The aim is to find, among 10 crystals with the wurtzite structure, one with an elastic constant C33 of 228.76 GPa, within 6.00 GPa. Candidates are calculated one after the other with r2SCAN+D3(BJ) in VASP 6.6.1. Previous calculations provide the following volume per atom for the candidates.

```
candidate,volume per atom (Å³)
InSb,34.670
InN,15.496
InAs,28.087
CdTe,34.722
CuI,26.667
CdSe,28.532
GaN,11.343
GaSb,28.360
CuBr,22.171
AlSb,29.129
```

Previous results on crystals with the wurtzite structure indicate that the elastic constant C33 is mostly lower when the volume per atom is larger. This trend directs the search. Run 1: CuI, with an elastic constant C33 of 92.68 GPa. Since the value is below the target, the search moves to a smaller volume per atom. InN, at 15.496 Å³, yields 230.90 GPa. This matches 228.76 GPa within the tolerance. The search ends here.